At which biaxial strain in the (001) plane does the density of InFePN (Pmm2) reach 5.882 g/cm³, within 0.010 g/cm³? Calculations with PBEsol in VASP 6.6.1 should answer this. Only a fixed set of settings can be run here: -3, -1.5, 0, +1.5 and +3 %.

At +1.5 %, the result is 5.848 g/cm³. So far the result is too low. We know that stretching a crystal usually lowers its density. That points to -1.5 %, which gives 6.002 g/cm³. With -1.5 % and +1.5 % on opposite sides of the target, the next run is at 0 %, which gives 5.920 g/cm³. No available setting hits 5.882 g/cm³. It lies between the results of the neighbouring settings 0 % and +1.5 %, and both miss the tolerance. Closest is +1.5 % at 5.848 g/cm³. By linear interpolation, the target would be reached at about +0.8 %.